Which of the films with (001) faces that contain titanium meets a target density of states near the Fermi level?

Among 12 films with (001) faces that contain titanium, we seek one with a density of states near the Fermi level of 1.79 states/eV per atom to within 0.04 states/eV per atom, calculating the density of states near the Fermi level with PBEsol in Quantum ESPRESSO for one candidate at a time. Earlier calculations provide the mean nearest-neighbour distance for every candidate, as summarised in the following table.

| candidate | crystal structure | film | mean nearest-neighbour distance (Å) |
|---|---|---|---|
| ZrTi4N5(001) | Immm | 7.6 Å | 2.01 |
| Ti(001) | fcc | 8.1 Å | 2.73 |
| Ti3Sn(001) | Cmcm | 9.4 Å | 2.75 |
| Ti4Si3C(001) | – | 10 Å, C at the surface | 2.31 |
| HfTi2V2N5(001) | Immm | 22.4 Å | 2.05 |
| Ti3Nb2C5(001) | – | 11 Å, Nb at the surface | 2.08 |
| Ti4VSi3(001) | – | 10 Å, V at the surface | 2.47 |
| HfTiSi4(001) | P2/c | 6.3 Å | 2.45 |
| Ti2N(001) | I4_1/amd | 11.0 Å | 2.04 |
| HfTi4N5(001) | Immm | 7.6 Å | 2.02 |
| TiGaN2(001) | – | 8 Å, Ti at the surface | 2.10 |
| TiNi2Si3(001) | – | 8 Å, Ti at the surface | 2.32 |

Previous results for films with (001) faces that contain titanium reveal a positive correlation: those with a larger mean nearest-neighbour distance mostly exhibit a higher density of states near the Fermi level. This informs the order of evaluation.

For the first candidate, Ti2N(001), the calculated density of states near the Fermi level is 0.60 states/eV per atom. As this falls short of the target, a crystal with a larger mean nearest-neighbour distance is chosen next: Ti(001), with 2.73 Å, which gives 1.80 states/eV per atom. This crystal therefore meets the criterion of 1.79 states/eV per atom, and the search concludes after two runs.